I searched 9 crystals of four elements for a formation energy of -2.4719 eV/atom, allowing 0.0500 eV/atom. The calculations were made with PBEsol in VASP, one candidate after another.

Each candidate's mean atomic mass, known in advance, is given below:

```
candidate   structure  mean atomic mass (u)
Ti3V3Si2Ge      P-62m                    47
GaAuSO           P3m1                    79
Sr2HfMoN4        C2/m                    63
MnCo2Ni2W5     P4/mmm                   121
Ti2TaSiC2        P3m1                    55
Sc4AlInN6          Pm                    34
HfCrNO            R3m                    65
SrCaCd4P4        C2/m                    70
TiV2MoO8           Cm                    31
```

The search was guided by a trend seen in earlier results for crystals of four elements, namely that a higher mean atomic mass mostly comes with a higher formation energy. Starting with GaAuSO, I obtained a formation energy of -0.3903 eV/atom. Since this exceeds the target, I turned to a crystal with a lower mean atomic mass, namely TiV2MoO8 (31 u), and obtained -2.4781 eV/atom. That result identifies the crystal I was looking for, and no further candidates were examined.